Among 15 crystals of space group Cm, a crystal with a formation energy of -0.4546 eV/atom within 0.0600 eV/atom is sought. The formation energy is obtained for one candidate after another from PBE calculations in CP2K.

The table below lists the mean nearest-neighbour distance of each candidate, as known from earlier calculations.

```
candidate,mean nearest-neighbour distance (Å)
Ge6SnTe6Se,2.8262
Al5AsP3N,2.2128
IrTeSe,2.5745
CaZn3O4,2.0260
Ta3Te5Se,2.7241
Ti4SN4O,1.9220
TaW2SiGe5,2.6994
Al5CoAg,2.5637
VW2SiGe5,2.6470
NbW2SiGe5,2.6997
GeSnSb2Te2Se3,2.7461
Y3Sc2InN6,2.3135
AlIn2AsP2,2.4867
Hf2TaVC2,2.1494
SiGe3Pb2,2.5478
```

The selection relies on a trend seen in earlier results for crystals of space group Cm: those with a larger mean nearest-neighbour distance mostly have a higher formation energy.

The first candidate is Al5CoAg, whose formation energy comes out as -0.1016 eV/atom. To lower the result, the next crystal has a smaller mean nearest-neighbour distance: Y3Sc2InN6, at 2.3135 Å. Its calculation gives -1.4698 eV/atom. Using a linear estimate from the last two results, the target corresponds to a mean nearest-neighbour distance of about 2.4991 Å. AlIn2AsP2 is closest with 2.4867 Å, and its calculation yields -0.3560 eV/atom. The search is closed without a match. Based on the results obtained and the rule used to guide the search, the desired crystal should have a mean nearest-neighbour distance between 2.3135 Å and 2.4867 Å, but none of the remaining candidates falls in that range. The closest result was that of AlIn2AsP2, at -0.3560 eV/atom.